The transverse strain of Zr3CrMo4N8 (P3m1) depends on the strain along [0001] under uniaxial stress. The setting at which it reaches -0.3 %, within 0.1 %, is located here by calculations with PET-OMat-S in UPET 0.3.1. Only the settings -1.6, -0.8, +0.8 and +1.6 % are accessible to calculation.

At -1.6 %, the starting point, the result is 0.7 %. The value obtained so far is too high. Since a crystal that is stretched in one direction usually shrinks across it, the next run is made at -0.8 %, which gives 0.3 %.

Drawing a straight line through the two most recent results, one expects the target at roughly +0.40 %. At +0.8 %, the nearest setting to this, the value is -0.3 %. The result is thus close enough to the target, and the search is complete after three runs.